## Which of the films that contain beryllium has the wanted band gap

Among 11 films that contain beryllium, which one has a band gap of 8.13 eV to within 0.20 eV? We calculate the band gap with r2SCAN in VASP 6.6.1, taking one candidate at a time. We begin from the mean nearest-neighbour distance of the candidates, taken from earlier calculations and given in the table that follows.

```
candidate          crystal structure    film  mean nearest-neighbour distance (Å)
Zn2BeS3(11-20)                  P3m1   5.5 Å                               2.1606
BeF2(0001)                    P3_121   7.0 Å                               1.4877
Be4CdSe2S3(11-20)                R3m   3.6 Å                               2.0772
CaBe2As2(11-20)                P-3m1   3.9 Å                               2.3445
ZnBeHgTe3(010)                    Cm   4.3 Å                               2.4735
ZrBeB(11-20)                   P-6m2   6.8 Å                               2.0755
BeS(110)                 zinc blende  10.3 Å                               2.0628
BeAu(001)                      P2_13   9.3 Å                               2.3819
BeO(001)                    P4_2/mnm  10.8 Å                               1.5817
MgBeHgS3(11-20)                 P3m1   3.9 Å                               2.2020
HfBe2(11-20)                  P6/mmm  11.3 Å                               2.3267
```

Earlier results for films that contain beryllium show that those with a larger mean nearest-neighbour distance mostly have a smaller band gap. We use this to guide the choice among the candidates.

1. Our first calculation is for BeO(001), and the result is 6.22 eV.
2. We are below the target, so a crystal with a smaller mean nearest-neighbour distance comes next. For BeF2(0001), with 1.4877 Å, the value is 8.05 eV.

Since the result falls within the tolerance, the search ends with this crystal.